For CdS (wurtzite), the pressure giving a volume per atom of 24.04 Å³ within 0.07 Å³ is sought by calculation (Stillinger-Weber, LAMMPS 22 Jul 2025). Settings that can be run are limited to 0, 1, 2 and 4 GPa.

Starting at 0 GPa, the result is 24.83 Å³.

So far the value is too high. The next run uses 2 GPa, chosen because pressure lowers the volume per atom. It gives 24.07 Å³.

That meets the target 24.04 Å³ within tolerance. Search stopped after two runs.